Task: find which of 11 sheets that contain iodine has an ionisation energy of 5.398 eV within 0.040 eV, calculating the ionisation energy with LDA in GPAW for one candidate at a time. All structures had been relaxed with PBE+D3(BJ) first.

Earlier calculations give the band gap of each candidate:

| candidate | form | band gap (eV) |
|---|---|---|
| YBiI6 | single layer | 3.0 |
| MnPbI2Cl2 | 2 layers | 1.5 |
| Sb2SeSI2 | single layer | 1.6 |
| TeI | 2 layers | 0.5 |
| MgHgI4 | 2 layers | 1.7 |
| PbI2 | single layer | 2.5 |
| NbIBrO | single layer | 0.7 |
| YIO | 2 layers | 3.3 |
| CdPbI4 | single layer | 2.3 |
| BiSbI6 | 2 layers | 2.0 |
| MgZnI4 | single layer | 1.9 |

Earlier results for sheets that contain iodine show that those with a larger band gap mostly have a higher ionisation energy. This guides the choice.

First: PbI2, giving 6.289 eV. To come down, the search turns to a smaller band gap: NbIBrO (band gap 0.7 eV) yields 5.406 eV. This crystal is therefore the answer, found after two runs.